**AlP (zinc blende): the biaxial strain in the (001) plane needed for a target density**

This search finds the biaxial strain in the (001) plane that gives AlP (zinc blende) a density of 2.31 g/cm³, within 0.01 g/cm³. Each run is a PBE+D3 calculation in CP2K 2026.2. The accessible settings are limited to -1.2, 0, +1.2 and +2.4 %.

At 0 %, the first run yields 2.34 g/cm³. The value so far is too high. Since stretching a crystal usually lowers its density, the next run uses +1.2 %, which gives 2.31 g/cm³. This is within the tolerance, so the search ends.